This section looks for a minimum direct gap of 1.8 eV among 9 crystals of four elements, with a tolerance of 0.1 eV. Calculations use PBE+D3(BJ) in GPAW 26.7.0 and are done one by one. Before these calculations, all structures had been relaxed with LDA.

Known values of the mean atomic mass for all candidates:

```
candidate    structure  mean atomic mass (u)
AlGa5AsP5           Cm                    50
NaLaSn2O6         Pmm2                    50
Mg2SiGeN4         P2_1                    26
Zn4TeSe2S         Amm2                    72
AlGaIn6N8         P3m1                    56
KLaSn2O6        P4/mmm                    51
Al3Ga5As5P3       P3m1                    56
Mg4TeSe2S         Amm2                    52
Zn2SiGeN4         P2_1                    36
```

For crystals of four elements, a higher mean atomic mass mostly goes with a smaller minimum direct gap. The choice of candidate follows this. The first candidate is KLaSn2O6. Its minimum direct gap comes out at 2.4 eV. To bring the value down, a crystal with a higher mean atomic mass is chosen. This is AlGaIn6N8 (56 u), which gives 0.5 eV. Drawing a straight line through the last two results gives a mean atomic mass near 53 u. Next is Mg4TeSe2S, with 52 u. It gives 1.9 eV. That is within the tolerance, so this crystal is the one sought. The search took three runs.